Among 15 crystals that contain caesium, one with a formation energy of −3.696 eV/atom is sought, within 0.080 eV/atom. The candidates are calculated one by one with r2SCAN in GPAW 26.7.0.

The mean atomic masses of all candidates are known in advance. They are shown below.

```
candidate,structure,mean atomic mass (u)
CsKF2,P4/mmm,52.5
Cs2SeBr6,Fm-3m,91.6
CsPbI2Cl,P4/mmm,125.9
Cs3PtF5,P4/mbm,76.5
CsK3Na4Se4,P-43m,54.8
CsRb2KZr2F12,P3m1,41.9
CsSnI2Br,P4/mmm,117.1
CsNaGe2Br6,Pm,78.1
CsAuSe,Cmcm,136.3
CsGeBrCl2,Cm,71.3
Cs4Sn3S3,Fmm2,98.4
CsPbIF2,P4/mmm,101.0
Cs2InAgCl4F2,I4/mmm,66.8
Cs2LiLuCl6,Fm-3m,66.0
Cs2BaV4O12,P4/mmm,42.0
```

The choice of candidate relies on earlier results for crystals that contain caesium. In those results, the formation energy is mostly higher where the mean atomic mass is higher.

First, CsPbI2Cl is calculated. It gives −1.461 eV/atom. The value is too high. The next crystal, Cs2BaV4O12, has a lower mean atomic mass of 42.0 u. The result is −2.671 eV/atom. The result is above the target. The next candidate should have a lower mean atomic mass. That is CsRb2KZr2F12, at 41.9 u, which gives −3.681 eV/atom. The search is complete after three runs. This crystal meets the target.